### The Debye temperature of Rh (fcc) as a function of pressure: locating a target value

Our question concerns Rh (fcc): which pressure yields a Debye temperature of 571.8 K within 3.0 K? We proceed by running PET-OMAD-S calculations in UPET. Calculations are available only at 0, 5, 10, 15 and 20 GPa, so the answer has to be one of these settings.

At 0 GPa, the starting point, the result is 519.2 K. Too low at the outermost setting: the remaining candidates all lie on one side. Moving to 10 GPa, we obtain 554.6 K. A straight line through the last two runs reaches the target at about 14.9 GPa. The nearest available setting is 15 GPa, which gives 569.9 K. This lies within the tolerance, so 571.8 K counts as reached after three runs in total.